At what strain along [001] under uniaxial stress does the volume per atom of AlCu (C2/m) reach 14.47 Å³, to within 0.02 Å³? We answer this with calculations using PBE in SIESTA. The runs are restricted to 0, +1.5, +3 and +4.5 %, and no other settings can be used.

The first calculation is made at 0 % and gives 14.23 Å³. Our value is too low. It is known that stretching a crystal usually gives it more volume, so the search continues with +3 %. This gives 14.47 Å³. As this falls within the tolerance, we stop the search, having made two runs in total.